At which biaxial strain in the (0001) plane does the density of states near the Fermi level of PtBi2 (P31m) come to 0.415 states/eV per atom, within 0.002 states/eV per atom? We answered this with PBE calculations in the unnamed plane-wave code. Only -1.2, 0, +1.2 and +2.4 % are available as settings for the runs.

The run at +1.2 % gives 0.445 states/eV per atom. This is too high. To find the direction, we made a second run at 0 %, which gives 0.420 states/eV per atom. The step was in the right direction but too short. A run at -1.2 % gives 0.415 states/eV per atom. The result is close enough to 0.415 states/eV per atom, so no further runs were needed.